# Selection of crystals of four elements by effective hole mass

Among 9 crystals of four elements, one with an effective hole mass of 1.900 mₑ, within 0.070 mₑ, was sought. Each candidate was calculated in turn with r2SCAN+rVV10 in VASP. Before these calculations, all structures were relaxed with r2SCAN.

For each candidate, the band gap from earlier calculations is given here.

```
candidate           band gap (eV)
La2ScAl3O9 (P-3m1)           2.46
Zn3Cd3Te5Se (P3m1)           0.72
Zn3Cd2SeS4 (R3m)             1.69
Zn4PbTe4Se (R3m)             0.55
ScAl2In2N5 (I-4m2)           1.48
Zr2HfPb3O9 (P3m1)            3.47
BaHfAl2O6 (P4/mmm)           2.48
K2CaSiO4 (I-42m)             3.86
YAl2In2N5 (I-4m2)            1.27
```

For crystals of four elements, earlier results indicated that the effective hole mass is mostly larger where the band gap is larger. This was used to pick candidates. First, YAl2In2N5 was calculated, giving 0.769 mₑ. The result was below the target, and the next candidate was chosen with a larger band gap. This was BaHfAl2O6 (2.48 eV), which gave 1.990 mₑ. From the last two results, a straight line pointed to a band gap of about 2.39 eV. The remaining crystal closest to this was La2ScAl3O9, with 2.46 eV. Its result was 0.800 mₑ. No crystal was found. Over three runs, the computed values, together with the search rule, narrowed the expected band gap to the range from 2.46 eV to 2.48 eV. No untried candidate lay in this range. The closest computed value was 1.990 mₑ, for BaHfAl2O6.